This search looks among 10 crystals of space group Pmmm that contain germanium for a formation energy of -0.571 eV/atom, within 0.020 eV/atom, calculating one candidate at a time with PET-OMAD-S in UPET. Below, the known mean atomic mass is given for each candidate.

| candidate | mean atomic mass (u) |
|---|---|
| Ge6Te3SeS2 | 80.1 |
| Ta4Si3Ge | 110.1 |
| Ti3TaSi2Ge2 | 65.7 |
| Hf2SiGe | 114.4 |
| TiTaSiGe | 82.4 |
| Ti2SiGe | 49.1 |
| Zr2SiGe | 70.8 |
| HfWSiGe | 115.8 |
| SiGeSn2Te8 | 113.2 |
| ZrTiSiGe | 60.0 |

Among crystals of space group Pmmm that contain germanium, a higher mean atomic mass has mostly gone with a higher formation energy in earlier results. The search uses this as a guide. Starting with Ta4Si3Ge, the formation energy comes out as -0.249 eV/atom. Since the result is too high, Ge6Te3SeS2 is chosen for its lower mean atomic mass (80.1 u). It gives -0.101 eV/atom. The result for Ge6Te3SeS2 moved away from the target, against the rule of thumb, so mean atomic mass is not all that counts. The search goes on. Ti2SiGe follows, as its mean atomic mass of 49.1 u is lower and the last result was too high. The result is -0.571 eV/atom. This matches the target of -0.571 eV/atom within the tolerance, and after three runs the crystal sought has been found.